This section looks for the biaxial strain in the (001) plane that gives CuAg11Sn4 (Pm) a mean nearest-neighbour distance of 2.926 Å, within 0.002 Å. All runs use PBE in VASP 6.6.1. Calculations are available only at -3, -2, -1 and 0 %.

Run 1 is at -2 % and gives 2.910 Å. A result that is too low calls for a change of setting. The change is chosen because stretching a crystal usually moves its atoms apart. -1 % is taken next. It yields 2.925 Å. At -1 % the value of 2.925 Å lies close enough to 2.926 Å. The search stops after two runs.